For SiSn (Cm), the aim is a mean nearest-neighbour distance of 2.4863 Å within 0.0010 Å, reached by varying the biaxial strain in the (001) plane. The runs use PBEsol in VASP 6.6.1. Runs can be carried out at -1.5, -1, -0.5 and 0 %, and at no other setting.

The opening run is made at 0 % and gives 2.4961 Å. The value obtained so far is too high. Since stretching a crystal usually moves its atoms apart, the next run uses −1 %, which gives 2.4829 Å.

As −1 % and 0 % give results on either side of the target, the next setting is −0.5 %. It yields 2.4895 Å. Between the neighbouring settings −1 % and −0.5 % the result passes the target of 2.4863 Å, yet neither value is within the tolerance. The best available approximation is −0.5 %, which gives 2.4895 Å. Linear interpolation places the target at roughly −0.74 %.